## Finding the share of Nb replaced by Ta that gives ScNb3Re2 (Imm2) a chosen density

The aim is to find the share of Nb replaced by Ta at which ScNb3Re2 (Imm2) has a density of 13.4 g/cm³, to within 0.2 g/cm³. Each trial setting is calculated with PBE using the unnamed plane-wave code. Runs are available at 0, 33.3, 66.7 and 100 % and at no other settings.

At 100 %, the starting point, the calculation yields 14.6 g/cm³.

With the first run at a limit of the range and its value too high, the remaining choices all lie on one side. The run at 66.7 % yields 13.3 g/cm³. That is within the tolerance, and the search stops here, after two runs in total.